Dependence of the volume per atom of MnTe (NiAs type) on biaxial strain in the (0001) plane, with a search for a set value

Calculations with PBEsol in VASP serve to establish the biaxial strain in the (0001) plane at which MnTe (NiAs type) attains a volume per atom of 21.251 Å³, within 0.050 Å³. The available runs are restricted to the settings -2, -1, 0, +1 and +2 %.

A first calculation at 0 % gives 21.497 Å³. It is known that stretching a crystal usually gives it more volume. With the present value too high, the appropriate next setting is -2 %, and it gives 20.990 Å³. From the last two runs, a linear estimate puts the target at approximately -1.0 %. The next run is therefore at -1 %, the nearest setting available, and gives 21.251 Å³. With this result the target of 21.251 Å³ is met within the tolerance, and the search ends.